The aim is to find, among 11 crystals of space group P4/mmm, one with a longitudinal speed of sound of 3.79 km/s to within 0.10 km/s. I compute the longitudinal speed of sound for one candidate at a time using PBEsol in the unnamed code.

Earlier calculations give the mean nearest-neighbour distance for each candidate, as summarised below.

```
candidate  mean nearest-neighbour distance (Å)
Cs2PtI4                                   2.97
NaAgCl2                                   2.75
Al5AgWMo                                  2.72
BaHf2PbO6                                 2.24
Nb5Cr4W                                   2.67
Hf2TaNbC4                                 2.24
CaPd5Se                                   2.61
TiVC2                                     2.10
TaWGe4                                    2.71
AlCo2Ag                                   2.60
Ba2HfTiO6                                 2.17
```

Earlier results for crystals of space group P4/mmm show that those with a larger mean nearest-neighbour distance mostly have a lower longitudinal speed of sound. I use this trend to guide the choice of the next candidate.

A first calculation for CaPd5Se yields 4.51 km/s.

Since the value is too high, the next candidate should have a larger mean nearest-neighbour distance. I take Al5AgWMo (2.72 Å), which yields 6.27 km/s.

Contrary to the rule of thumb, Al5AgWMo lies further from the target, which shows that the mean nearest-neighbour distance alone does not decide the outcome. With the result above the target, I move to Cs2PtI4, whose mean nearest-neighbour distance of 2.97 Å is larger. The calculation gives 1.77 km/s.

The result falls short of the target. I therefore choose NaAgCl2, whose mean nearest-neighbour distance is smaller at 2.75 Å, and obtain 3.79 km/s.

This crystal is the one sought, as its value is close enough to 3.79 km/s to meet the tolerance.